**Biaxial strain in the (001) plane as a route to a target minimum direct gap in YAl3O6 (C2/m)**

Which biaxial strain in the (001) plane gives YAl3O6 (C2/m) a minimum direct gap of 4.716 eV, within 0.020 eV, is determined here by calculations with PBE in VASP 6.6.1. Runs could be performed at -3.6, -2.4, -1.2 and 0 % and at no other settings.

The search begins at −3.6 %, which gives 4.777 eV. With the first run placed at the extreme end of the range and its result too high, the search could only move in one direction. −1.2 % was therefore tried next, giving 4.606 eV.

On a straight line through the two latest results, the target falls at about −2.7 %, and the run at −2.4 %, the nearest available setting, gives 4.712 eV. That result is within the tolerance, and no further runs were needed.